A mean nearest-neighbour distance of 2.44 Å, within 0.03 Å, was sought among 9 crystals of space group P-6m2 that contain antimony by calculating one candidate at a time with LDA in GPAW 26.7.0. Each candidate's mean atomic mass, known beforehand, is shown below.

```
candidate,mean atomic mass (u)
AlBSbN,43.39
TaMoSb2Cl2,98.55
GaBSbN,54.08
BSb,66.28
Al2B2Sb3P,58.98
Ba2AgAuSb2,137.17
NbSbS4,57.15
B2SbN,39.35
Hf2Be2AlSb,87.29
```

In the search, use was made of the tendency, seen in earlier results for crystals of space group P-6m2 that contain antimony, of a higher mean atomic mass to go mostly with a larger mean nearest-neighbour distance.

1. The search was begun with GaBSbN, for which 2.00 Å was obtained.
2. Too low a result led to the choice of a crystal with a higher mean atomic mass, namely TaMoSb2Cl2 (98.55 u), which yielded 2.63 Å.
3. A straight line through the last two results places the target at a mean atomic mass of about 85.14 u. Of the remaining candidates, Hf2Be2AlSb comes nearest (87.29 u), and it gave 2.45 Å.

This crystal is thus the one that was looked for, and no further candidates were calculated.